### Screening point defects in crystals that contain nitrogen by defect formation energy

We search 12 point defects in crystals that contain nitrogen for a defect formation energy of 6.447 eV, allowing 0.400 eV. One candidate at a time is calculated with PBEsol in VASP 6.6.1.

Before the search, the outward shift of the neighbours of each candidate is known from previous calculations, as listed below.

```json
[
  {"candidate": "Ga2PN", "crystal structure": "R3m", "defect": "Ga vacancy (next to 3 N and 1 P), cell of 27 atoms", "mean outward shift of neighbours (Å)": 0.251},
  {"candidate": "Sc2InBiN4", "crystal structure": "P4/mmm", "defect": "Bi vacancy, cell of 31 atoms", "mean outward shift of neighbours (Å)": 0.050},
  {"candidate": "ScAlIn2N4", "crystal structure": "C2/m", "defect": "Al-on-In antisite, cell of 32 atoms", "mean outward shift of neighbours (Å)": -0.146},
  {"candidate": "Ga2CdGeN4", "crystal structure": "I-4", "defect": "Ga-on-Ge antisite, cell of 32 atoms", "mean outward shift of neighbours (Å)": 0.058},
  {"candidate": "AlIn2N3", "crystal structure": "Cmc2_1", "defect": "In vacancy (site 2 of 2), cell of 23 atoms", "mean outward shift of neighbours (Å)": 0.187},
  {"candidate": "TaNb2N3", "crystal structure": "P-6m2", "defect": "N vacancy (next to 6 Nb), +1.5% biaxial strain in the (0001) plane, cell of 23 atoms", "mean outward shift of neighbours (Å)": 0.017},
  {"candidate": "GaAl3N4", "crystal structure": "P-42m", "defect": "Ga-on-Al antisite (site 1 of 2), −3% biaxial strain in the (001) plane, cell of 32 atoms", "mean outward shift of neighbours (Å)": 0.047},
  {"candidate": "Sc3Al2N5", "crystal structure": "R-3m", "defect": "Sc vacancy (site 2 of 2), cell of 39 atoms", "mean outward shift of neighbours (Å)": 0.080},
  {"candidate": "TaNbCN", "crystal structure": "R3m", "defect": "C vacancy, cell of 27 atoms", "mean outward shift of neighbours (Å)": -0.024},
  {"candidate": "Al5InN6", "crystal structure": "Cm", "defect": "Al vacancy (site 1 of 5), cell of 35 atoms", "mean outward shift of neighbours (Å)": 0.292},
  {"candidate": "Zn4Si3GeN8", "crystal structure": "P1", "defect": "Zn vacancy (site 1 of 4), cell of 31 atoms", "mean outward shift of neighbours (Å)": 0.122},
  {"candidate": "WMoN2", "crystal structure": "Imm2", "defect": "W-on-Mo antisite (site 2 of 2), cell of 24 atoms", "mean outward shift of neighbours (Å)": -0.022}
]
```

Guide for the search: in earlier results for point defects in crystals that contain nitrogen, a larger outward shift of the neighbours mostly came with a higher defect formation energy. We start with the Al-on-In antisite in ScAlIn2N4 and obtain -2.530 eV. The value falls short of the target. A crystal with a larger outward shift of the neighbours is next, the Zn vacancy in Zn4Si3GeN8 with 0.122 Å, and it gives 5.063 eV. Linear estimate for the outward shift of the neighbours: about 0.171 Å. The nearest remaining candidate, the In vacancy in AlIn2N3 at 0.187 Å, gives 6.388 eV. This crystal is the one sought, and the search ends.